# Mean nearest-neighbour distance of ZrHfO4 (P-4m2) as a function of shear strain between [110] and [001]

This entry determines the shear strain between [110] and [001] at which ZrHfO4 (P-4m2) attains a mean nearest-neighbour distance of 2.0681 Å, within a tolerance of 0.0004 Å. The calculations use PBE and were run in ABINIT. It should be understood that results can be obtained solely at 0, +1.12, +2.25 and +3.38 %.

Starting at 0 %, one obtains 2.0710 Å.
The next run uses +2.25 % and gives 2.0652 Å. It was chosen because the first run, at a setting at one end of the range, had given a value that was too high, which left only settings on one side.
On a linear estimate from the preceding two runs, the target should be met near +1.1 %. The next run is at +1.12 %, the nearest setting available, and gives 2.0680 Å.
It agrees with the target of 2.0681 Å within the tolerance, which concludes the search.